Screening crystals of space group F-43m for a target density

A search was undertaken among 9 crystals of space group F-43m for a density of 6.316 g/cm³, within 0.300 g/cm³. Candidates are treated individually, with MACE-MPA-0 in MACE. The mean atomic mass of each candidate is already known and is listed in the following table.

| candidate | mean atomic mass (u) |
|---|---|
| NaHfTiBiO6 | 55 |
| ErNi4Ag | 85 |
| TaVRuW | 129 |
| LaAgPbTeO6 | 68 |
| ZrNi4Sn | 74 |
| SiGeO4 | 27 |
| Co4WMo | 86 |
| TaMnAlCo | 80 |
| SrNbCrGeO6 | 40 |

For crystals of space group F-43m, a higher mean atomic mass has mostly been accompanied by a higher density in earlier results. This relation is used to direct the search.

The search started from SiGeO4, for which the calculated density is 2.376 g/cm³.

As the value is too low, the search moved to a higher mean atomic mass, taking LaAgPbTeO6 (68 u). The outcome was 7.691 g/cm³.

From a linear estimate through the last two points, a mean atomic mass of about 57 u is expected to meet the target. NaHfTiBiO6, with 55 u, lies closest, and it gave 7.175 g/cm³.

The last two results, taken on a straight line, point to a mean atomic mass of approximately 33 u. This is best matched among the remaining crystals by SrNbCrGeO6, with 40 u. The result was 5.236 g/cm³.

The search now ends without a result. According to the results so far and the rule that directed the search, a mean atomic mass between 40 u and 55 u would be needed. None of the candidates not yet tried has a value in that range. The closest result belongs to NaHfTiBiO6, with 7.175 g/cm³.